The question here is which of 9 crystals of 5 elements has a formation energy of -1.488 eV/atom, within 0.030 eV/atom. The formation energy is calculated one candidate at a time with optB86b-vdW in VASP 6.6.1. The table below lists the mean nearest-neighbour distance of each candidate, taken from earlier calculations.

<table>
<tr><th>candidate</th><th>structure</th><th>mean nearest-neighbour distance (Å)</th></tr>
<tr><td>Zn3PbTeSe2S</td><td>Pm</td><td>2.50</td></tr>
<tr><td>ReWMo2P4I4</td><td>Pm</td><td>2.52</td></tr>
<tr><td>Zn3HgTeSe2S</td><td>Pm</td><td>2.48</td></tr>
<tr><td>AlGaInBiSb4</td><td>I-4</td><td>2.76</td></tr>
<tr><td>TiSi2GeN4O2</td><td>P1</td><td>1.71</td></tr>
<tr><td>Zn2AlAgSe2S2</td><td>Fmm2</td><td>2.36</td></tr>
<tr><td>Al2Ga2Sb2PN</td><td>P2</td><td>2.22</td></tr>
<tr><td>MgZn3TeSe2S</td><td>Pm</td><td>2.46</td></tr>
<tr><td>Zn3GeTeSe2S</td><td>Pm</td><td>2.47</td></tr>
</table>

Earlier results for crystals of 5 elements show that those with a larger mean nearest-neighbour distance mostly also have a higher formation energy. This was used to guide the choice of candidates.

For the first candidate, Zn2AlAgSe2S2, the calculated formation energy is -0.745 eV/atom.

The value is too high. The next choice is therefore TiSi2GeN4O2, which has a smaller mean nearest-neighbour distance of 1.71 Å, and its result is -1.479 eV/atom.

The result is within the tolerance, which means this crystal is the answer, found after two runs.